The ionisation energy of films with (11-20) faces and the search for a target value

Which of 15 films with (11-20) faces has an ionisation energy of 5.81 eV, within 0.08 eV? We calculated the ionisation energy with PBEsol in GPAW, one candidate at a time. Before these calculations, the structures were relaxed with PBE.

Earlier calculations give the band gap of every candidate. These values are listed below.

```json
[
  {"candidate": "MgCdSe2(11-20)", "crystal structure": "P3m1", "film": "4.3 Å", "band gap (eV)": 2.554},
  {"candidate": "BaAg2S2(11-20)", "crystal structure": "P-3m1", "film": "8.8 Å", "band gap (eV)": 0.989},
  {"candidate": "GaInAsP(11-20)", "crystal structure": "P3m1", "film": "8.3 Å", "band gap (eV)": 1.416},
  {"candidate": "GaAlSb2(11-20)", "crystal structure": "R3m", "film": "8.8 Å", "band gap (eV)": 0.701},
  {"candidate": "Si2GeSn(11-20)", "crystal structure": "P3m1", "film": "8.2 Å, H-capped", "band gap (eV)": 1.237},
  {"candidate": "InN(11-20)", "crystal structure": "wurtzite", "film": "5.4 Å", "band gap (eV)": 0.368},
  {"candidate": "MgZn2Te3(11-20)", "crystal structure": "P3m1", "film": "8.9 Å", "band gap (eV)": 1.892},
  {"candidate": "MgZnO2(11-20)", "crystal structure": "P3m1", "film": "4.9 Å", "band gap (eV)": 2.140},
  {"candidate": "GeTe(11-20)", "crystal structure": "R3m", "film": "12.7 Å", "band gap (eV)": 0.717},
  {"candidate": "HgCdTe2(11-20)", "crystal structure": "–", "film": "7 Å, Te at the surface", "band gap (eV)": 1.001},
  {"candidate": "NaS(11-20)", "crystal structure": "P6_3/mmc", "film": "11.3 Å", "band gap (eV)": 1.128},
  {"candidate": "GaInSbP(11-20)", "crystal structure": "R3m", "film": "4.3 Å", "band gap (eV)": 1.583},
  {"candidate": "Zn3TeSeS(11-20)", "crystal structure": "P3m1", "film": "4.1 Å", "band gap (eV)": 2.741},
  {"candidate": "BN(11-20)", "crystal structure": "wurtzite", "film": "7.7 Å", "band gap (eV)": 3.923},
  {"candidate": "Bi(11-20)", "crystal structure": "R-3m", "film": "6.9 Å", "band gap (eV)": 0.206}
]
```

Among films with (11-20) faces, a larger band gap mostly goes with a higher ionisation energy, according to earlier results. This trend guided the search.

1. For Bi(11-20), the first candidate, the ionisation energy is 4.32 eV.
2. The value is too low. The next candidate, MgZnO2(11-20), has a larger band gap of 2.140 eV and gives 5.77 eV.

It is therefore the crystal we were looking for. The search took two runs.